The question is which pressure gives Al4Te2SeS (P3m1) a mean nearest-neighbour distance of 2.4698 Å, within 0.0040 Å. Runs at several settings with MACE-MPA-0+D3(BJ) in MACE answer it. For reference, the available settings are 0, 2, 4 and 8 GPa, and no others.

A first run is made at 0 GPa. The result is 2.5077 Å. The current value is too high. From physics, pressure usually brings the atoms closer together, so the search steps to 4 GPa. This gives 2.4674 Å. This lies within the tolerance, so the search ends after two runs.